Adjusting the share of Si replaced by Sb to reach a set distance to the site's neighbours in Fe11Si5 (Pm-3m)

We sought the share of Si replaced by Sb at which the distance to the site's neighbours of Fe11Si5 (Pm-3m) reaches 2.5352 Å to within 0.0030 Å, using PET-OMat-S calculations in UPET. Runs are available at 0, 5, 10 and 20 % and at no other settings.

The first calculation, at 20 %, gave 2.5512 Å.

An extreme setting was used for the first run, and its value exceeded the target. The remaining candidates therefore all lay to one side of it. Moving to 10 % gave 2.5335 Å.

The result is within the tolerance, and no further runs were needed. In total the search took two runs.